We look for the pressure that gives H2C3S2 (P2_1/c) a minimum direct gap of 0.699 eV, within 0.030 eV. Each run is an LDA calculation in GPAW. A separate method, r2SCAN+D3(BJ), was used earlier to relax the crystal structures. Runs were possible at a fixed set of settings only. These were 0, 1.5, 3, 4.5 and 6 GPa.

The first run is at 1.5 GPa. It gives 1.049 eV. The result is above the target. We need a second point to learn the direction. At 0 GPa, we get 1.230 eV.

Draw a straight line through the last two points. It reaches the target near 4.4 GPa. At 4.5 GPa, the nearest option, the result is 0.813 eV. A linear estimate puts the target at roughly 5.7 GPa. We try 6 GPa, the nearest setting, and get 0.720 eV. That meets the target of 0.699 eV, so the search is over.